We want the density of KCu4S3 (P4/mmm) to be 4.520 g/cm³, within 0.008 g/cm³. The question is which biaxial strain in the (001) plane gives this. Calculations with HSE03 in the unnamed code answer it. Only the following settings can be computed: -2, -1, 0, +1 and +2 %.

The first run is at 0 %. It gives 4.552 g/cm³.

The value so far is too high. We know that stretching a crystal usually lowers its density. So the next setting is +1 %, on the side this points to. It gives 4.521 g/cm³. This meets the target of 4.520 g/cm³ within the tolerance. The search took two runs.